## Finding the pressure that gives CoNiRuSi6 (Imm2) a target density

For CoNiRuSi6 (Imm2), we seek the pressure at which the density equals 5.502 g/cm³ within 0.010 g/cm³, using r2SCAN calculations in VASP. For reference, the available settings are 0, 3, 6 and 9 GPa, and no others.

The search starts at 0 GPa, with a result of 5.338 g/cm³. The current value is too low. From physics, pressure raises the density, so the search steps to 6 GPa. This gives 5.497 g/cm³. The value is now close enough to 5.502 g/cm³, and the search ends after two runs.